## Searching crystals that contain vanadium for a target net spin moment per atom

Which of 10 crystals that contain vanadium has a net spin moment per atom of 0.743 μB, within 0.020 μB? The net spin moment per atom is calculated with RPBE in SIESTA, one candidate at a time. Structural relaxation had been done earlier, with PBE.

The following table lists the density of states near the Fermi level of each candidate, taken from earlier calculations.

<table>
<tr><th>candidate</th><th>DOS within 0.2 eV of the Fermi level (states/eV per atom)</th></tr>
<tr><td>VO2 (I4_1/amd)</td><td>0.7</td></tr>
<tr><td>BaSrV2S6 (P-6m2)</td><td>0.7</td></tr>
<tr><td>VPtSi (half-Heusler)</td><td>0.8</td></tr>
<tr><td>VCo2Si (Heusler)</td><td>0.8</td></tr>
<tr><td>Nb3V2N5 (C2/m)</td><td>0.6</td></tr>
<tr><td>ZrTi3VN5 (I4mm)</td><td>0.5</td></tr>
<tr><td>VCo3N (Pm-3m)</td><td>1.0</td></tr>
<tr><td>VCrO3 (R-3)</td><td>0.5</td></tr>
<tr><td>VFeNi3Pt3 (P-4m2)</td><td>0.8</td></tr>
<tr><td>VMoN2 (P4/mmm)</td><td>0.8</td></tr>
</table>

In earlier results for crystals that contain vanadium, a larger net spin moment per atom is mostly found together with a higher density of states near the Fermi level. This helps in picking the next candidate.

For the first candidate, Nb3V2N5, the calculated net spin moment per atom is 0.205 μB.

The result is too low. Turning to a higher density of states near the Fermi level, the next candidate is VCo2Si (0.8 states/eV per atom), which gives 0.745 μB.

This crystal is the one that was looked for, and the search ends after two runs.